### Choosing among crystals that contain boron by their formation energies

We search 11 crystals that contain boron for a formation energy of -0.786 eV/atom, allowing 0.040 eV/atom. The candidates are calculated one after another with LDA, using CP2K 2026.2. The mean atomic mass of every candidate is already known and is listed below.

```json
[
  {"candidate": "AlB3Sb2N2 (P3m1)", "mean atomic mass (u)": 41.37},
  {"candidate": "Al2GaBSb4 (Pmm2)", "mean atomic mass (u)": 77.69},
  {"candidate": "Ga2B2AsN3 (Pmm2)", "mean atomic mass (u)": 34.75},
  {"candidate": "B2SbN3 (P6_3/mcm)", "mean atomic mass (u)": 30.90},
  {"candidate": "B3PN2 (Imm2)", "mean atomic mass (u)": 15.24},
  {"candidate": "Ga3InBSb5 (R3m)", "mean atomic mass (u)": 94.36},
  {"candidate": "InB2N3 (P6_3/mcm)", "mean atomic mass (u)": 29.74},
  {"candidate": "GaB3Sb4 (P-43m)", "mean atomic mass (u)": 73.65},
  {"candidate": "ScBSb2 (P3m1)", "mean atomic mass (u)": 74.82},
  {"candidate": "MgZrB2O6 (R-3)", "mean atomic mass (u)": 23.31},
  {"candidate": "B3PN2 (P-6m2)", "mean atomic mass (u)": 15.24}
]
```

The choice is guided by earlier results for crystals that contain boron, in which a higher mean atomic mass mostly comes with a higher formation energy.

The first candidate is Ga2B2AsN3, with a formation energy of -0.126 eV/atom.

Too high. A lower mean atomic mass should help, so the next candidate is B3PN2 (Imm2), with a mean atomic mass of 15.24 u. It gives -0.808 eV/atom.

The search is therefore complete after two runs, and this crystal is the answer.